Calculations with r2SCAN, run in VASP 6.6.1, are made one candidate at a time to find which of 11 crystals of space group Pa-3 reaches a Debye temperature of 552.8 K, within 20.0 K.

For every candidate, the mean atomic mass is known in advance and given below.

| candidate | mean atomic mass (u) |
|---|---|
| PtTe2 | 150.09 |
| IrO2 | 74.74 |
| PdSe2 | 88.12 |
| RuO2 | 44.36 |
| PtP2 | 85.68 |
| PtAs2 | 114.97 |
| GeO2 | 34.88 |
| InAs | 94.87 |
| NiTe2 | 104.63 |
| PtSb2 | 146.20 |
| SnO2 | 50.24 |

Earlier results for crystals of space group Pa-3 show that those with a higher mean atomic mass mostly have a lower Debye temperature. This guides the choice of candidates. For NiTe2, the first candidate, the calculated Debye temperature is 256.9 K. Since the value is too low, we turn to RuO2, with a lower mean atomic mass of 44.36 u. The result is 719.8 K. Next comes IrO2, whose mean atomic mass of 74.74 u is closest to the linear estimate of 66.10 u. Its result is 540.2 K. With this result, the search has found its crystal after three runs.